Setting biaxial strain in the (110) plane to obtain a target minimum direct gap for Lu2ScInN4 (I-4m2)

This search looked for the biaxial strain in the (110) plane that brought the minimum direct gap of Lu2ScInN4 (I-4m2) to 0.56 eV, with a tolerance of 0.01 eV, using PBE in VASP 6.6.1. Structural relaxation had been done earlier with PBEsol, and those structures were used as input. Calculations could be carried out only at -2.25, -1.5, -0.75 and 0 %.

The first run, at 0 %, gave 0.61 eV.

A value that was too high came from the first run, which had used the setting at the end of the range. The search therefore continued with -0.75 % on the only side left, and this run gave 0.56 eV. The tolerance was met at this point, and the search ended.